# Finding a crystal with a given band gap among crystals that contain silicon

Among 13 crystals that contain silicon, one with a band gap of 4.23 eV, within 0.20 eV, was to be found. Candidates were calculated one at a time with HSEsol in VASP 6.6.1. The calculations were done on structures that had previously been relaxed with PBEsol.

The mean atomic mass is already known for every candidate and is listed below:

| candidate | structure | mean atomic mass (u) |
|---|---|---|
| SiGeSn2O8 | Pmmm | 38.84 |
| SiSe2 | P6_222 | 62.01 |
| Mg2Si | antifluorite | 25.56 |
| ZrSi5Ge6 | P3m1 | 55.62 |
| SiC | P3m1 | 20.05 |
| SiO2 | P4_2/mnm | 20.03 |
| Mg4SiSnO8 | F-43m | 26.57 |
| Si3GeSn2 | I-4m2 | 65.72 |
| Si2GeSnO8 | P2 | 31.29 |
| WSi3O8 | C2 | 33.01 |
| SiGeSn2 | R3m | 84.53 |
| ScGaSi2O7 | C2 | 25.71 |
| Si5Sn2C | Cmm2 | 48.73 |

The candidates were chosen with the help of earlier results for crystals that contain silicon, in which a higher mean atomic mass mostly goes together with a smaller band gap.

1. The first calculation was done for ZrSi5Ge6 and gave a band gap of 0.48 eV.
2. To bring the result up, Mg2Si was taken next, as its mean atomic mass of 25.56 u is lower. It gave 0.52 eV.
3. Too low a result was obtained, and the next candidate, SiO2, was picked for its lower mean atomic mass of 20.03 u. Its result is 7.44 eV.
4. A linear estimate from the last two results places the target at a mean atomic mass of about 22.60 u. The nearest remaining candidate is SiC, at 20.05 u, which gave 2.62 eV.

No crystal meeting the criteria was identified in four runs. A mean atomic mass in the range 20.03 u to 20.05 u is indicated by the results and by the rule used for the search, but no candidate that has not yet been tried lies in that range. The best result, 2.62 eV, was obtained for SiC.